Among 12 crystals of space group R3m, a crystal with a minimum direct gap of 0.612 eV within 0.070 eV is sought. The minimum direct gap is calculated for one candidate at a time, with LDA in GPAW.

The table below lists the known mean atomic mass of each candidate.

```
candidate  mean atomic mass (u)
InAlSb2                    96.3
ZnCdSe2                    83.9
ScGaO3                     32.5
GaInS2                     62.2
ZnCdTe2                   108.2
Al2SeS                     41.2
LiAsSe2                    60.0
GaInSe2                    85.6
ScSbTeSe2                  90.5
MgCdSe2                    73.7
NaAsSe2                    64.0
WS2                        82.7
```

The choice is guided by earlier results for crystals of space group R3m, in which a higher mean atomic mass mostly came with a smaller minimum direct gap.

1. The first candidate is GaInS2, with a calculated minimum direct gap of 0.895 eV.
2. As the last value lies above the target, MgCdSe2, with a higher mean atomic mass of 73.7 u, follows. It yields 1.222 eV.
3. The value obtained for MgCdSe2 moved in the wrong direction, so the mean atomic mass alone does not decide the outcome. Further candidates are calculated. With the result too high, ScSbTeSe2 is calculated next, as its mean atomic mass of 90.5 u is higher. The value obtained is 0.596 eV.

This result is close enough to 0.612 eV, and the crystal is taken as the one sought. In total, three runs were made.